Biaxial strain in the (001) plane and the density of BPO4 (P1)

We look for the biaxial strain in the (001) plane that brings the density of BPO4 (P1) to 3.068 g/cm³ (tolerance 0.008 g/cm³), calculating with PBEsol in Quantum ESPRESSO. Runs are only possible at the settings -3, -2, -1 and 0 %.

A first run at 0 % yields 2.910 g/cm³.

The value so far is too low. Since stretching a crystal usually lowers its density, the next setting is -2 %, which gives 3.014 g/cm³.

A linear estimate from the last two points puts the target near -3.0 %. We run at -3 %, the closest setting, and get 3.067 g/cm³.

The result lies within the tolerance, and the search ends after three runs.